## Search among crystals that contain gallium for a given formation energy

Among 16 crystals that contain gallium, one is sought whose formation energy lies within 0.090 eV/atom of -2.200 eV/atom. The formation energy is obtained candidate by candidate from PBE calculations in SIESTA.

Values of the volume per atom from earlier calculations are given for each candidate in the table below.

| candidate | structure | volume per atom (Å³) |
|---|---|---|
| ScGaO3 | Pnma | 10.5 |
| Mg3GaC | Pm-3m | 17.5 |
| ScGa3O6 | R3 | 10.7 |
| Ga2AsN | P3m1 | 17.8 |
| YScGaN3 | P3m1 | 12.1 |
| GaBi | CsCl type | 26.5 |
| Ga3AsP2 | Imm2 | 22.3 |
| Li2GaPd | F-43m | 14.4 |
| Ga7Mo | Fm-3m | 16.9 |
| Ga2In2AsN3 | Fmm2 | 16.7 |
| GaSnPbH | P3m1 | 22.2 |
| Al2Ga4SbN5 | P3m1 | 14.3 |
| GaB3As4 | P-43m | 16.6 |
| GaAuS2 | P3m1 | 22.7 |
| AlGa5N6 | Cm | 11.7 |
| GaIn3O6 | Cm | 13.9 |

The choice is guided by earlier results for crystals that contain gallium, in which a larger volume per atom is mostly accompanied by a higher formation energy. Starting with Ga7Mo, one obtains 0.111 eV/atom. With the result above the target, ScGa3O6 follows, having a volume per atom of 10.7 Å³, which is smaller. Its result is -2.210 eV/atom. As the value meets the target of -2.200 eV/atom within the tolerance, the search ends with this crystal.